Goal: among 11 crystals of three elements, find one whose volume per atom is 11.32 Å³ within 0.80 Å³. Method: PBE+U calculations in VASP, one candidate after another. For every candidate, the mean atomic mass is already known. It is listed in the table below.

```
candidate  structure  mean atomic mass (u)
NiCuF3          R-3c                  35.8
GdGa2Fe4        Pnnm                  74.3
SrEu2As4        Fdd2                  98.7
CrCo5O8         R-3m                  33.9
Ca3Mn2O7      Cmc2_1                  28.5
GdRuB4          Pbam                  50.3
FeCu2F6     P4_2/mnm                  33.0
Pr4Eu3Ir3     P6_3mc                 159.6
NiBiO3           P-1                  63.1
Sr3Fe2O5        Immm                  45.5
Eu12Zn6Ge       Im-3                 120.4
```

Earlier results for crystals of three elements show that those with a higher mean atomic mass mostly have a larger volume per atom. This rule guides the choice of the next candidate. First, Sr3Fe2O5 is calculated. The result is a volume per atom of 15.02 Å³. Too high. Following the rule of thumb, we pick Ca3Mn2O7, with a lower mean atomic mass of 28.5 u. The result is 11.58 Å³. The value is within the tolerance. This crystal is therefore the one sought, and the search ends after two runs.